Which of 12 crystals that contain lanthanum has a density of states near the Fermi level of 0.662 states/eV per atom, within 0.020 states/eV per atom? To answer this, the density of states near the Fermi level is computed with optB88-vdW, using CP2K, for one candidate at a time.

The table below lists the volume per atom of each candidate, taken from earlier calculations.

| candidate | volume per atom (Å³) |
|---|---|
| LaIr2Si2 (I4/mmm) | 17.948 |
| NaLaPb2O6 (P4/mmm) | 15.383 |
| LaAg (CsCl type) | 28.304 |
| LaCo2Si2 (I4/mmm) | 16.331 |
| LaAl2 (cubic Laves) | 22.965 |
| La3InN (Pm-3m) | 27.601 |
| LaGa2 (Imma) | 23.585 |
| LaH2 (fluorite) | 15.034 |
| LaPd2Sb2 (P4/nmm) | 23.997 |
| LaIrSi3 (I4mm) | 18.619 |
| LaPd2Ge2 (I4/mmm) | 20.241 |
| LaBC (I4mm) | 18.869 |

Earlier results for crystals that contain lanthanum indicate that the volume per atom and the density of states near the Fermi level mostly rise together. Candidates with a larger volume per atom are therefore expected to have a higher density of states near the Fermi level.

1. The first calculation is made for NaLaPb2O6 and yields 0.215 states/eV per atom.
2. The value falls short of the target. The next choice is LaAl2, which has a larger volume per atom of 22.965 Å³, and the calculation gives 0.651 states/eV per atom.

Since this result is within the tolerance of the target value, the search among the candidates is complete.